It is to be determined at which share of C replaced by Ge the band gap of B4C (Cm) reaches 2.200 eV, within 0.100 eV. This is answered by calculations with PBEsol in VASP. Runs are restricted to the settings 0, 33.3, 66.7 and 100 %.

Starting at 0 %, the first result is 2.817 eV.

Because the first run was placed at the end of the available range and its value was too high, the search is restricted to the settings on one side. The next run uses 66.7 %, and 0.599 eV is obtained.

From a linear estimate based on the last two results, the target is expected near 19 %. The closest setting that can be used is 33.3 %, where 2.232 eV is obtained.

With this result inside the tolerance, the search is complete after three runs.